Using VASP with PBE, runs for MgZn3Si2Sn2N8 (C2) at different values of strain along [100] under uniaxial stress are made until the density comes within 0.004 g/cm³ of 5.353 g/cm³. We can run at -1.2, 0, +1.2 and +2.4 %, with nothing in between.

Run 1, at 0 %, comes out at 5.322 g/cm³.

Result too low at this point. It is known that stretching a crystal usually lowers its density. Following that, -1.2 % was tried and gave 5.351 g/cm³. That is within tolerance, so the search stops here.